# A target maximum zone-centre phonon frequency without LO shift among crystals of space group R3m

Target: a maximum zone-centre phonon frequency without LO shift of 839.3 cm⁻¹, give or take 20.0 cm⁻¹. Candidates: 10 crystals of space group R3m. Method: r2SCAN in VASP, one crystal per run. Earlier calculations give the volume per atom for each candidate, as follows.

| candidate | volume per atom (Å³) |
|---|---|
| Al2Ga2Sb3As | 27.515 |
| B2SbAs | 15.952 |
| AlCdSbSe | 29.054 |
| InBAs2 | 20.800 |
| MgS | 22.578 |
| Cs4CdAsP | 47.149 |
| InBP2 | 18.263 |
| AlSiP | 20.460 |
| InBN2 | 10.591 |
| AlBPN | 11.459 |

Among crystals of space group R3m, a larger volume per atom has mostly gone with a lower maximum zone-centre phonon frequency without LO shift in earlier results, so the search uses that. The first crystal calculated is InBN2. Result: 1162.5 cm⁻¹. Above target. Next is InBAs2, with a larger volume per atom of 20.800 Å³. Result: 637.6 cm⁻¹. On a straight line through the last two points, the target needs a volume per atom of roughly 16.877 Å³. Nearest among those left: B2SbAs, at 15.952 Å³. It gives 676.2 cm⁻¹. Too low, so we go to a smaller volume per atom: AlBPN (11.459 Å³), which gives 836.9 cm⁻¹. That matches the target of 839.3 cm⁻¹, so this crystal is the one, found after four runs.